Among crystals that contain indium, a crystal with the wanted effective hole mass

This search covers 12 crystals that contain indium and looks for an effective hole mass of 0.15 mₑ within 0.03 mₑ, using HSE06 as implemented in the unnamed code for one candidate after another.

The table below lists the minimum direct gap of each candidate, taken from earlier calculations.

| candidate | structure | minimum direct gap (eV) |
|---|---|---|
| Li2GaInS4 | I-4 | 3.690 |
| InAuS2 | I-42d | 0.382 |
| In3AgAs2Se2 | P-4m2 | 0.476 |
| K2GaInS4 | I-4 | 3.316 |
| Al2In3P5 | R3m | 2.046 |
| Ga3In2P5 | R3m | 1.635 |
| Al5InP6 | C222 | 2.329 |
| InCu2BSe4 | I-4 | 1.770 |
| NaInS2 | I-42d | 3.092 |
| MgGaInS4 | R3m | 1.838 |
| Ga3In2N5 | R3m | 1.291 |
| ScGa2InS6 | Imm2 | 1.100 |

Among crystals that contain indium, a larger minimum direct gap mostly goes with a larger effective hole mass, according to earlier results. This tells us where to look first.

We begin with Ga3In2N5 and obtain 0.42 mₑ. That is too high, so next we take a crystal with a smaller minimum direct gap: InAuS2, whose minimum direct gap is 0.382 eV. It gives 0.17 mₑ. This is close enough to the target of 0.15 mₑ, and the search ends with this crystal after two runs.